The task is to find, among 11 crystals that contain nitrogen, one with a maximum zone-centre phonon frequency without LO shift of 120.84 cm⁻¹, within 30.00 cm⁻¹. Candidates are calculated one by one with PBE in GPAW.

Earlier calculations give the mean nearest-neighbour distance of each candidate:

| candidate | structure | mean nearest-neighbour distance (Å) |
|---|---|---|
| BN | wurtzite | 1.566 |
| Si3N4 | P6_3/m | 1.750 |
| MgSnN2 | P3m1 | 2.061 |
| VN | rock salt | 2.065 |
| Mg2PbN2 | P-3m1 | 2.277 |
| BaSnN3 | cubic perovskite | 2.324 |
| NaFeN | P6_3mc | 2.071 |
| Ba3SbN | Pm-3m | 3.006 |
| AlAsN2 | P3m1 | 1.928 |
| ScInN2 | R3m | 2.121 |
| FeN | zinc blende | 1.841 |

The choice rests on earlier results for crystals that contain nitrogen. In these, the maximum zone-centre phonon frequency without LO shift mostly falls as the mean nearest-neighbour distance rises. The first candidate is AlAsN2. Its maximum zone-centre phonon frequency without LO shift comes out at 839.25 cm⁻¹. Too high. Next comes a crystal with a larger mean nearest-neighbour distance, Ba3SbN (3.006 Å). Result: 111.11 cm⁻¹. This crystal matches the target 120.84 cm⁻¹. The search stops after two runs.